At which biaxial strain in the (001) plane does the strain normal to the plane of Nb3W3C5 (Cm) reach -0.625 %, to within 0.100 %? Calculations with r2SCAN in VASP 6.6.1 can answer that. The calculations can only be run at a fixed set of settings: -1.6, -0.8, +0.8 and +1.6 %.

The search opens at -1.6 %, with a result of 1.264 %.

It is well established that a crystal that is stretched in a plane usually gets thinner across it. Given that the current value is too high, +0.8 % is the natural next choice, and it yields -0.573 %. That is within the tolerance, so the search ends after two runs.